### Locating the strain along [001] under uniaxial stress that gives Mg2SiSnN4 (I-4) a chosen transverse strain

For Mg2SiSnN4 (I-4), the question is which strain along [001] under uniaxial stress gives a transverse strain of -0.640 %, to within 0.060 %. It is answered with PBE calculations in Quantum ESPRESSO. Calculations are restricted to -1.6, -0.8, +0.8 and +1.6 %, with no values in between.

A first run at -1.6 % yields 0.633 %. So far the value is too high. It is known that a crystal that is stretched in one direction usually shrinks across it. Accordingly, +0.8 % is tried next and gives -0.303 %. A linear estimate from the last two runs puts the target near +1.66 %. The closest setting available, +1.6 %, gives -0.606 %. The result is close enough to the target, and no further runs are needed.